We want to know at which biaxial strain in its plane the mean nearest-neighbour distance of TaS2 (single layer) comes to 2.508 Å, allowing a deviation of 0.001 Å. Calculations with PBE in GPAW 26.7.0 give the answer. You may choose only among 0, +1, +2 and +4 %, since no other settings can be run.

As a starting point, we take +2 %. The result is 2.495 Å.
We know that stretching a crystal usually moves its atoms apart. With the current value too low, this points to +4 % as the next setting, which gives 2.508 Å.
The run at +4 % gives 2.508 Å, which is close enough to 2.508 Å. In total, the search took two runs.